# Matching a target elastic constant C44 within a set of crystals that contain arsenic

Using SevenNet-0 in SevenNet 0.13.0, we work through 9 crystals that contain arsenic, one at a time, in search of an elastic constant C44 of 19 GPa within 1 GPa. Earlier calculations give the mean nearest-neighbour distance of each candidate, as the following table lists.

```
candidate      structure  mean nearest-neighbour distance (Å)
AlAs         zinc blende                               2.4805
InAs         zinc blende                               2.6807
KAsO2               R-3m                               2.3297
GdMn2AlAs           I4mm                               2.5467
Os2As2O7           Fd-3m                               2.0387
TiGaInAs3           P3m1                               2.5044
VMnAs2             P-3m1                               2.5170
Al2In2SbAs3          R3m                               2.5748
CaAgAs             P-62m                               2.8563
```

For crystals that contain arsenic, earlier results link a larger mean nearest-neighbour distance to a mostly lower elastic constant C44, and the search relies on this link. Our first calculation, for KAsO2, gives an elastic constant C44 of 33 GPa. The value exceeds the target, so we move to AlAs, whose mean nearest-neighbour distance of 2.4805 Å is larger. It gives 44 GPa. With AlAs, the search moves away from the target instead of toward it, so the mean nearest-neighbour distance is not the only factor. Since the result is too high, the next candidate has a larger mean nearest-neighbour distance. We choose InAs (2.6807 Å) and obtain 18 GPa. The result matches the target within the tolerance, which identifies this crystal as the one sought.